The question for this part of the work was at what biaxial strain in the (001) plane the volume per atom of NbW2MoTe3S5 (Pm) comes to 19.55 Å³, within 0.04 Å³. We answered it with LDA calculations in SIESTA. The set of settings we were able to run comprises -3, -2, -1 and 0 % and nothing else.

The search opened with a run at 0 %, which gave 20.07 Å³. Since stretching a crystal usually gives it more volume, and the value found so far was too high, the search shifted to −2 %, where the result was 19.53 Å³.

Since this is within the tolerance, the search was complete. An interpolation between the runs puts the setting for exactly 19.55 Å³ at roughly −1.93 %.